The task is to find the pressure that brings the mean nearest-neighbour distance of ZrSi5Ge3C3 (Pm) to 2.0377 Å, within 0.0020 Å. Each run is a PBEsol calculation in GPAW. Runs are available only at 0, 4, 8 and 16 GPa.

The first run, at 0 GPa, gives 2.0547 Å. At this point the value is too high. A known fact helps here: pressure usually brings the atoms closer together. It points the search toward 4 GPa. The value for 4 GPa is 2.0365 Å. This meets the target within the tolerance. The search took two runs.